The question is which of 12 crystals of four elements reaches an effective electron mass of 0.24 mₑ within 0.01 mₑ. Each candidate gets its own PBE+D3 calculation in VASP. The crystal structures were relaxed beforehand with PBE, not with the method used here. Below is the band gap of each candidate, taken from earlier calculations.

```
candidate           band gap (eV)
MgZn6CdO8 (Cm)              0.778
Mg2ZnCdO4 (Amm2)            1.502
MgCdSe2O8 (C2/m)            2.264
Al3GaIn4O12 (R3)            2.149
Cs2RbSn3I9 (P-3m1)          0.457
Zn2GeSnO6 (R3)              1.199
Al4GaBN6 (Cm)               3.730
Mg2GeSnO6 (R3)              2.372
Cd2GeSnO6 (R3)              0.663
CsRb2Sn3I9 (P-3m1)          0.440
AgHgAsS3 (Cc)               1.183
AlGa2In2P5 (R3m)            0.755
```

I rely on a trend seen in earlier results for crystals of four elements: those with a larger band gap mostly have a larger effective electron mass.

I start with Al4GaBN6, which gives 0.32 mₑ. To bring the value down I go to a smaller band gap: Mg2GeSnO6 at 2.372 eV gives 0.31 mₑ. That is too high, so I take a crystal with a smaller band gap: Al3GaIn4O12, with 2.149 eV. It gives 0.24 mₑ. I stop at Al3GaIn4O12, which gives 0.24 mₑ, close enough to 0.24 mₑ. I needed three runs.